Share of Ga replaced by B as a control on the lattice parameter a of Sc2AlGaN4 (P3m1)

At which share of Ga replaced by B would the lattice parameter a of Sc2AlGaN4 (P3m1) come to 3.26 Å, within 0.01 Å? We answered this with PBEsol runs in VASP. Runs were possible only at 0, 33.3, 66.7 and 100 %.

The first run, at 0 %, gave 3.32 Å.
Because the first run, at an extreme setting, already gave a value that was too high, the search could only move in one direction. 66.7 % came next and gave 3.21 Å.
Following a straight line through the previous two runs to about 36 %, we ran at the nearest setting, 33.3 %, and obtained 3.26 Å.
At 33.3 %, with 3.26 Å, the target of 3.26 Å was met. The search took three runs.

The table below lists all runs described above, in the order in which they were made.

| share replaced (%) | a (Å) |
|---|---|
| 0 | 3.32 |
| 66.7 | 3.21 |
| 33.3 | 3.26 |